## Finding a crystal with a wanted mean nearest-neighbour distance among crystals of space group Pmma

This search goes through 8 crystals of space group Pmma to find one with a mean nearest-neighbour distance of 2.6600 Å, within 0.0200 Å. The mean nearest-neighbour distance is calculated with r2SCAN in VASP, one candidate at a time. As a starting point, the known mean atomic mass of every candidate is listed in the table below.

\begin{tabular}{lr}
\hline
candidate & mean atomic mass (u) \\
\hline
NbPt & 143.99 \\
TiNbSi4 & 42.19 \\
BaSrPb2O6 & 73.53 \\
TaPt & 188.01 \\
ZrTaN2 & 75.05 \\
VPt & 123.01 \\
NbWPC & 79.93 \\
CuAg & 85.71 \\
\hline
\end{tabular}

Here a trend helps: among crystals of space group Pmma, a higher mean atomic mass mostly goes with a larger mean nearest-neighbour distance, according to earlier results. This guides which candidate to try next.

1. Starting with TiNbSi4, the calculation yields 2.5018 Å.
2. That falls short, so the next candidate is BaSrPb2O6, with a higher mean atomic mass of 73.53 u. Its result is 2.2553 Å.
3. Contrary to expectation, BaSrPb2O6 moved the result away from the target. The mean atomic mass alone does not decide the outcome, and the search goes on. Because the result is too low, we choose NbPt, whose mean atomic mass of 143.99 u is higher. Its result is 2.7839 Å.
4. From the last two results, a linear estimate points to a mean atomic mass of roughly 127.47 u. We try VPt, whose mean atomic mass of 123.01 u is nearest, and obtain 2.6661 Å.

Here we have found the crystal we wanted, after four runs.